Question: what biaxial strain in the (11-20) plane gives Cd5HgTe3S3 (P3m1) a density of 5.489 g/cm³, within 0.008 g/cm³? Runs at several settings with MACE-MPA-0 in MACE 0.3.16 answer it. Only the following settings can be run: -1, 0, +1 and +2 %.

Run 1 is at +2 %. It gives 5.322 g/cm³. The value so far is too low. Since stretching a crystal usually lowers its density, the next setting should lie on the side that corrects this, so the next run uses 0 %. It gives 5.431 g/cm³.

A linear estimate through the two latest runs points to about −1.1 %. Taking the nearest setting, −1 %, we obtain 5.484 g/cm³. This is within the tolerance, so the search stops here.